Among 9 crystals that contain sulfur, we look for one with a volume per atom of 21.5 Å³ within 0.3 Å³. The volume per atom is calculated for one candidate at a time with PET-MAD-S 1.6 in UPET 0.3.1. The candidates and their known mean atomic masses are listed below.

\begin{tabular}{lrr}
\hline
candidate & structure & mean atomic mass (u) \\
\hline
La2S2O & Pnma & 71.59 \\
AlInS3 & R3c & 47.60 \\
WPbS4 & I4\_1/a & 86.55 \\
GaIn3Cd2S8 & C2 & 63.96 \\
Al2GaInS6 & R3 & 43.09 \\
LiInCuS3 & Imm2 & 46.91 \\
AuCSN & P6\_3mc & 63.76 \\
Zn3Be2Se4S & I-4m2 & 56.21 \\
ScS & rock salt & 38.51 \\
\hline
\end{tabular}

Earlier results are available for crystals that contain sulfur. They show that the volume per atom mostly rises with the mean atomic mass, so a higher mean atomic mass points to a larger volume per atom. This guides the selection.

The first calculation, for La2S2O, gives 23.3 Å³. Too high a result calls for a lower mean atomic mass. The candidate AuCSN, at 63.76 u, gives 21.4 Å³. The crystal therefore meets the target. No further candidates were examined.